In this exercise we search among 9 crystals that contain lead for one whose Fermi velocity is 4.34 ×10⁵ m/s within 0.30 ×10⁵ m/s. Each candidate is calculated in turn with PBEsol in Elk. The crystal structures used here had been relaxed beforehand with another method, PBE.

Before any calculation, the mean atomic mass of all candidates is known. It is listed below.

<table>
<tr><th>candidate</th><th>mean atomic mass (u)</th></tr>
<tr><td>Si3Pb (P3m1)</td><td>72.86</td></tr>
<tr><td>SnPb (R-3m)</td><td>162.95</td></tr>
<tr><td>ZnPbSbP (Pmm2)</td><td>106.33</td></tr>
<tr><td>SrPbP (P-6m2)</td><td>108.60</td></tr>
<tr><td>SnPb (I-4m2)</td><td>162.95</td></tr>
<tr><td>LiPb (CsCl type)</td><td>107.07</td></tr>
<tr><td>Ge3Pb (P3m1)</td><td>106.27</td></tr>
<tr><td>GeSn2Pb (Pmm2)</td><td>129.31</td></tr>
<tr><td>SnPb (NiAs type)</td><td>162.95</td></tr>
</table>

The search is guided by a trend seen in earlier results for crystals that contain lead. In these, the ones with a higher mean atomic mass mostly have a higher Fermi velocity as well.

1. For SnPb (I-4m2), our first candidate, the result is 11.53 ×10⁵ m/s.
2. We are above the target and therefore move to a lower mean atomic mass. For ZnPbSbP, at 106.33 u, we find 4.35 ×10⁵ m/s.

This crystal is therefore the one we were looking for.